The question here is which biaxial strain in the (110) plane gives Ru2Bi2O7 (Fd-3m) a density of 9.004 g/cm³, within 0.010 g/cm³. It is answered by a series of r2SCAN calculations in VASP. Calculations are available only at the settings -1.5, -1, -0.5 and 0 %.

At 0 %, the first calculation yields 8.913 g/cm³.

It is established that stretching a crystal usually lowers its density. Since the value so far is too low, the search moved to −1 %, where the calculation gave 9.025 g/cm³.

The runs at −1 % and 0 % enclose the target, so −0.5 %, which lies between them, is tried next and gives 8.969 g/cm³.

Although the target of 9.004 g/cm³ lies between the results for −1 % and −0.5 %, which are adjacent settings, neither result is within the tolerance. Of the two, −1 % comes closest, giving 9.025 g/cm³. Interpolating linearly between them, the target would be reached at about −0.81 %.

The table below lists all runs described above, in the order in which they were carried out.

| strain (%) | density (g/cm³) |
|---|---|
| 0 | 8.913 |
| −1 | 9.025 |
| −0.5 | 8.969 |